# Screening crystals that contain arsenic for a target maximum zone-centre phonon frequency without LO shift

The question is which of 13 crystals that contain arsenic has a maximum zone-centre phonon frequency without LO shift of 616 cm⁻¹, within 10 cm⁻¹. I calculate the maximum zone-centre phonon frequency without LO shift with PET-MAD-S 1.6 in UPET 0.3.1, one candidate at a time. I collected the bulk modulus of the candidates from earlier calculations in the following table.

| candidate | bulk modulus (GPa) |
|---|---|
| Al5Ga3As4N4 (Cm) | 90 |
| In5SbAs3P (R3m) | 54 |
| TaNb5AsP5 (Cm) | 166 |
| Al2Ga2InAs5 (Imm2) | 64 |
| AlGaBAs3 (P3m1) | 81 |
| Al4Sb2AsP (P3m1) | 61 |
| Al3In3Sb4As2 (P3m1) | 50 |
| AlIn4As3P2 (I-4m2) | 62 |
| B5As2P3 (C2) | 155 |
| MgGa2As2 (R-3m) | 64 |
| Al2AsP (Cm) | 73 |
| Zn2Pb2SbAsP2 (P1) | 55 |
| Ga3As2P (P3m1) | 67 |

My choice follows a trend from earlier results for crystals that contain arsenic: a higher bulk modulus mostly means a higher maximum zone-centre phonon frequency without LO shift.

I began with Al3In3Sb4As2. Its maximum zone-centre phonon frequency without LO shift comes out as 354 cm⁻¹.

Since the result is below the target, I picked a crystal with a higher bulk modulus: Al5Ga3As4N4, at 90 GPa. It gives 613 cm⁻¹.

That matches the target of 616 cm⁻¹, and the search ends after two runs.